To find where the volume per atom of SiO2 (P3_221) comes to 13.302 Å³, within 0.020 Å³, we vary the biaxial strain in the (0001) plane and calculate each setting with PBE in VASP. We can compute the crystal only at -1.5, -1, -0.5 and 0 %.

A first calculation at −1.5 % yields 13.066 Å³. So far the result is too low, and physics points the way: stretching a crystal usually gives it more volume. The search therefore tries −0.5 % and obtains 13.310 Å³. That is within the tolerance, so the search stops here. To reach precisely 13.302 Å³, interpolation between the runs suggests a setting of about −0.533 %.